Which pressure brings the minimum direct gap of MgAl2O4 (spinel) to 9.206 eV, within 0.010 eV? Calculations with GLLB-SC in GPAW 26.7.0 can answer this. Before these calculations, the structures were relaxed with a different method, PBEsol. Please keep in mind that only 0, 1.5, 3 and 4.5 GPa can be computed. Intermediate settings are not accessible.

At 0 GPa, the calculation gives 8.951 eV.

With the first run at the end of the available range giving a value that is too low, all remaining settings lie on one side of it. Of these, 1.5 GPa is tried next and gives 9.037 eV.

Linearly, the target would be reached at about 4.4 GPa. The nearest setting available is 4.5 GPa, and it yields 9.202 eV.

This lies within the tolerance, so the search ends here.